Tuning the mean nearest-neighbour distance of Nb2AsP3 (Cm) by strain along [001] under uniaxial stress

This search concerns Nb2AsP3 (Cm): which strain along [001] under uniaxial stress gives a mean nearest-neighbour distance of 2.5089 Å, within 0.0005 Å? Each run is a PBE calculation in VASP 6.6.1. We can only run the calculations at -2.25, -1.5, -0.75 and 0 %.

The first run, at 0 %, gives 2.5144 Å.

Because stretching a crystal usually moves its atoms apart and the current value is too high, the next setting to try is -1.5 %. This yields 2.5091 Å.

The value lies within the tolerance of the target, so no further runs are needed.